The aim is to find the pressure at which the Fermi velocity of Al2CoRu (P4/mmm) reaches 4.126 ×10⁵ m/s, to within 0.008 ×10⁵ m/s. This is answered with PBEsol calculations in Quantum ESPRESSO. Only the settings 0, 3, 6 and 9 GPa are available for these runs.

The first run, at 6 GPa, gives 4.170 ×10⁵ m/s.

The value is too high. With only one point there is no indication of direction, so a second run follows at 3 GPa, giving 4.121 ×10⁵ m/s. The result is within tolerance, which concludes the search.